### Finding the share of In replaced by Al that gives InP (zinc blende) the wanted transverse speed of sound

The question is at which share of In replaced by Al the transverse speed of sound of InP (zinc blende) reaches 3.74 km/s, within 0.10 km/s. We answer it with PBE calculations in CP2K. We can only run the calculation at a fixed set of settings, namely 0, 25, 50, 75 and 100 %.

Our first setting is 0 %, and it gives 2.64 km/s. So the opening run was at the edge of the range, and it gave too low a value. There is no room to go further out, which means every remaining candidate is on one side. We take 50 % next and get 3.30 km/s. A linear estimate from the last two points puts the target near 83 %. So we go to 75 %, the closest available setting, and get 3.81 km/s. That is within the tolerance, so the search ends here, after three runs.